Problem: at which biaxial strain in the (001) plane does the volume per atom of Sb4As3I3 (C2/m) reach 29.84 Å³, within 0.05 Å³? I answer this with PBE+D3(BJ) calculations in VASP 6.6.1. The settings available to me are -2, -1, 0, +1 and +2 %, and nothing in between.

I start at 0 %, which gives 29.62 Å³.

So far the value is too low. From physics, stretching a crystal usually gives it more volume. I therefore continue with +1 %, and the result is 29.86 Å³. This satisfies the tolerance, so no further run is needed.